Finding the pressure that gives RbPbI2Br (P4/mmm) a chosen band gap

We look for the pressure at which RbPbI2Br (P4/mmm) has a band gap of 0.83 eV, within 0.03 eV, using PBEsol in the unnamed plane-wave code. Only the settings 0, 1, 2 and 3 GPa are available for runs.

We start at 1 GPa and obtain 0.99 eV. We are above the target and cannot yet tell which way to move, so we run at 3 GPa. The result is 0.66 eV. A linear estimate from the last two runs puts the target near 2.0 GPa. We run at 2 GPa, the closest setting available, and get 0.82 eV. That is close enough to the target of 0.83 eV, and the search stops.

The table below lists every run described above, in the order in which it was made.

```
pressure (GPa)	band gap (eV)
1	0.99
3	0.66
2	0.82
```